The volume per atom of VSn2SeS5 (P3m1) as a function of strain along [1-100] under uniaxial stress: search for the target value

Sought is the strain along [1-100] under uniaxial stress at which VSn2SeS5 (P3m1) has a volume per atom of 21.581 Å³, within 0.020 Å³. Calculations with rev-vdW-DF2 in VASP are used. The settings available for runs are limited to -2.4, -1.6, -0.8 and 0 %.

The first run, at -2.4 %, gives 21.475 Å³. It is known that stretching a crystal usually gives it more volume. With the current value too low, -0.8 % was therefore chosen next, and 21.624 Å³ was obtained. The linear estimate based on the last two runs is -1.26 %. Taking the nearest available setting, -1.6 %, yields 21.548 Å³. No setting meets the target. The target of 21.581 Å³ lies between the results for the neighbouring settings -1.6 % and -0.8 %, but neither result is within the tolerance. The closest is -1.6 %, with 21.548 Å³. A straight-line interpolation between the two reaches the target at about -1.25 %.